Among 11 crystals with the zinc-blende structure, a crystal with a mean nearest-neighbour distance of 1.9117 Å, within 0.0300 Å, is sought. Candidates are calculated one after the other with PET-OMat-S in UPET 0.3.1. For all candidates, the mean atomic mass is known in advance. The values are given in the following table.

| candidate | mean atomic mass (u) |
|---|---|
| HgS | 116.33 |
| TlBi | 206.68 |
| MoC | 53.98 |
| GaSb | 95.74 |
| InAs | 94.87 |
| AgSe | 93.42 |
| InP | 72.90 |
| ZnO | 40.69 |
| WN | 98.92 |
| SnC | 65.36 |
| SiC | 20.05 |

Among crystals with the zinc-blende structure, a higher mean atomic mass has mostly been found together with a larger mean nearest-neighbour distance in earlier results. The choice of the next candidate is guided by this. A first calculation was made for InP, giving 2.5805 Å. Since the result was too high, SiC was chosen next for its lower mean atomic mass of 20.05 u. A value of 1.8949 Å was obtained. This crystal is therefore taken to be the one sought, and the search is concluded after two runs.